We seek, among 12 crystals of space group Pnma, a crystal whose maximum zone-centre phonon frequency without LO shift is 524 cm⁻¹ to within 20 cm⁻¹. Each candidate is calculated in turn using PET-OMat-S+D3(BJ) in UPET 0.3.1. For each candidate, the mean nearest-neighbour distance from earlier calculations is:

| candidate | mean nearest-neighbour distance (Å) |
|---|---|
| GaSbSe3 | 2.47 |
| HgO | 2.06 |
| LaInSe3 | 2.76 |
| SbBrO | 2.33 |
| HfPtSi | 2.54 |
| Na3LiGe4 | 2.74 |
| BaBr2 | 3.28 |
| LaScSe3 | 2.72 |
| Cs3LiGe4 | 3.00 |
| LuCrO3 | 2.03 |
| BaCl2 | 3.12 |
| BaI2 | 3.50 |

Earlier results for crystals of space group Pnma show that those with a larger mean nearest-neighbour distance mostly have a lower maximum zone-centre phonon frequency without LO shift. This guides the choice of the next candidate.

For LaInSe3, the first candidate, the calculation gives 201 cm⁻¹. The result is below target, so a smaller mean nearest-neighbour distance is called for. LuCrO3 has 2.03 Å and comes out at 672 cm⁻¹. Drawing a straight line through the last two points gives a target mean nearest-neighbour distance of about 2.26 Å. The candidate closest to this is SbBrO, with 2.33 Å. It yields 527 cm⁻¹. The search therefore ends with this crystal.